# Selection of a crystal with a given ionisation energy from films with (010) faces

It is to be determined which of 12 films with (010) faces reaches an ionisation energy of 5.5 eV, with a tolerance of 0.1 eV. The calculations are run one candidate at a time in GPAW 26.7.0, with PBEsol. The band gap of each candidate, known from earlier calculations, is listed in the table below.

| candidate | crystal structure | film | band gap (eV) |
|---|---|---|---|
| TaNbO5(010) | P2_1/m | 5.7 Å | 2.216 |
| CdHg2Te2Se(010) | – | 14 Å, Se at the surface | 0.406 |
| In3SbAsP(010) | Cm | 4.4 Å | 1.449 |
| Al3InN4(010) | Cm | 8.0 Å | 1.643 |
| Mg2Cd3Te3Se2(010) | Cm | 6.7 Å | 1.840 |
| Ge4SnTe3Se2(010) | Cm | 8.2 Å | 0.542 |
| Ge5C3(010) | Cm | 5.0 Å | 0.632 |
| MgZn2O3(010) | Imm2 | 9.7 Å | 1.745 |
| RbInBr4(010) | P2_1/c | 3.6 Å | 2.301 |
| KCSN(010) | – | 13 Å, S at the surface | 4.056 |
| BaAg2SnSe4(010) | I222 | 7.4 Å | 1.306 |
| Bi2O3(010) | P2_1/c | 16.2 Å | 2.039 |

Among films with (010) faces, a larger band gap has mostly been found together with a higher ionisation energy in earlier results. The choice of the next candidate was guided by this.

The search is started with RbInBr4(010). Its ionisation energy is found to be 6.0 eV. The value lies above the target, and a candidate with a smaller band gap is taken: BaAg2SnSe4(010) (1.306 eV), which gives 5.3 eV. Following a straight line through the last two results, a band gap of about 1.590 eV should fit. Al3InN4(010), with 1.643 eV, is the nearest remaining and gives 5.5 eV. The target of 5.5 eV is met within the tolerance, so this crystal is the one that was looked for.